## Search for a target linear thermal expansion coefficient at 300 K among crystals of space group R3c

Which of 8 crystals of space group R3c has a linear thermal expansion coefficient at 300 K of 10.91 ×10⁻⁶/K, within 0.20 ×10⁻⁶/K? The linear thermal expansion coefficient at 300 K is calculated with PET-OMAD-S in UPET 0.3.1, one candidate at a time. The following values of shear modulus come from earlier calculations on the candidates.

| candidate | shear modulus (GPa) |
|---|---|
| AlGaO3 | 121 |
| AlBiO3 | 75 |
| LiOsO3 | 78 |
| AlInO3 | 95 |
| LiTaO3 | 89 |
| ScAlO3 | 100 |
| LiNbO3 | 68 |
| NaNbO3 | 53 |

For crystals of space group R3c, earlier results link the shear modulus to the linear thermal expansion coefficient at 300 K: where the shear modulus is higher, the linear thermal expansion coefficient at 300 K is mostly smaller. The choice of candidates follows this. LiOsO3 comes first and gives a linear thermal expansion coefficient at 300 K of 7.73 ×10⁻⁶/K. Since the value is below the target, LiNbO3 is chosen for its lower shear modulus of 68 GPa. Its result is 11.03 ×10⁻⁶/K. After two runs, LiNbO3 gives 11.03 ×10⁻⁶/K, which meets the target of 10.91 ×10⁻⁶/K.